Tuning the density of HfMoN2 (P-3m1) by varying the biaxial strain in the (11-20) plane

Using VASP with PBE, we search for the biaxial strain in the (11-20) plane at which the density of HfMoN2 (P-3m1) equals 11.643 g/cm³ within 0.030 g/cm³. The set of available settings is limited to -2, -1, 0, +1 and +2 %.

The first calculation is made at 0 % and gives 11.409 g/cm³.
Our value is too low. It is known that stretching a crystal usually lowers its density, so the search continues with −1 %. This gives 11.556 g/cm³.
From a straight line through the two most recent points, the target lies near −1.6 %. At −2 %, the nearest available setting, the result is 11.702 g/cm³.
Although 11.643 g/cm³ falls between the results for −2 % and −1 %, neither is close enough, and there is no setting between them to try. We therefore report −2 %, at 11.702 g/cm³, as the closest. Interpolating linearly between the two suggests the target would be reached at about −1.6 %.

Below is a summary of all the runs, kept in the order in which they were made.

| strain (%) | density (g/cm³) |
|---|---|
| 0 | 11.409 |
| −1 | 11.556 |
| −2 | 11.702 |